Candidates: 12 crystals of space group P6_3/mmc. Target: a band gap of 0.31 eV, within 0.04 eV. Method LDA (VWN), code FLEUR, one candidate per run. The crystal structures had been relaxed beforehand with PBEsol. The mean atomic mass of each candidate is already known and is listed below.

```
candidate,mean atomic mass (u)
SrAuSb,135.5
TlCuO2,75.0
Si,28.1
GaCuO2,41.3
AlCuO2,30.6
InAgO2,63.7
LiTaS2,63.0
Cu3Sn,77.3
CoRu2,87.0
Na3P,25.0
InCuO2,52.6
Ti2Ga,55.2
```

For crystals of space group P6_3/mmc, previous results link a higher mean atomic mass to a smaller band gap in most cases, which informs the next choice.

First calculated: GaCuO2, at 0.99 eV. Since the value is above the target, a candidate with a higher mean atomic mass follows: Cu3Sn, at 77.3 u. Result: 0.00 eV. A linear estimate from the last two results gives a mean atomic mass of about 66.0 u. The closest remaining candidate is InAgO2 (63.7 u), which yields 0.28 eV. This is the crystal that was looked for, after three runs.